Search over share of Ba replaced by Sr for a set volume per atom in BaTiO3 (cubic perovskite)

The aim is to find the share of Ba replaced by Sr at which the volume per atom of BaTiO3 (cubic perovskite) reaches 12.06 Å³, to within 0.04 Å³. Calculations with rigid-ion Morse in LAMMPS 22 Jul 2025 are used for this. Only the following settings can be calculated: 0, 33.3, 66.7 and 100 %.

A first run at 66.7 % yields 12.33 Å³.

This is too high, and one run does not show which way to move, so a second run is made at 33.3 %. It gives 12.58 Å³.

Since the step went the wrong way, 100 % is tried next. It gives 12.07 Å³.

That is close enough to 12.06 Å³, and the search finishes here.